Question: at which biaxial strain in the (0001) plane does SiC (P6_3mc) reach a volume per atom of 10.41 Å³, to within 0.05 Å³? The answer comes from SevenNet-l3i5+D3(BJ) calculations run in SevenNet. Runs exist for -3, -1.5, 0, +1.5 and +3 % and for no other settings.

Starting at 0 %, we get 10.27 Å³.

The value so far is too low. Since stretching a crystal usually gives it more volume, the next setting to try is +3 %, which gives 10.77 Å³.

The last two points, joined by a straight line, hit the target at about +0.8 %. At +1.5 %, the nearest setting on offer, the result is 10.51 Å³.

No setting hits the target of 10.41 Å³. The results for 0 % and +1.5 %, which are neighbours, lie on either side of it, but neither is within the tolerance. The closer of the two is +1.5 %, with 10.51 Å³. A straight line between the two results reaches the target at about +0.9 %.